### The formation energy of crystals that contain barium and the choice of a crystal

We now seek, among 12 crystals that contain barium, a crystal with a formation energy of -1.0284 eV/atom, allowing 0.1000 eV/atom. The formation energy is obtained with PBEsol in VASP for one candidate after another.

For each candidate, the mean nearest-neighbour distance is already known from previous calculations, and the table below gathers them.

```
candidate,mean nearest-neighbour distance (Å)
Ba2HfNbO6 (P4/mmm),2.22
Ba3SbN (P6_3/mmc),2.86
BaSrF4 (R-3m),2.53
BaLu2Ti (P-6m2),3.14
Ba2Si3Ge (C222_1),2.68
BaHgF4 (R-3m),2.45
BaInPt (P-6m2),2.97
Ba2HgPdO4 (P4/mmm),2.18
Ba3SrSn2O8 (Cm),2.20
BaHgAs (P6_3/mmc),3.06
BaNb2PbO6 (Fm-3m),2.20
Ba2TiPbO6 (P4mm),2.14
```

For crystals that contain barium, previous results indicate that the mean nearest-neighbour distance and the formation energy tend to rise together, those with a larger mean nearest-neighbour distance mostly having a higher formation energy. We use this to pick candidates. The first candidate is BaHgF4, whose formation energy comes out as -2.6025 eV/atom. Since the value is too low, the next candidate is Ba3SbN, with a larger mean nearest-neighbour distance of 2.86 Å. Its result is -0.9599 eV/atom. With this, the crystal that matches the target of -1.0284 eV/atom has been found.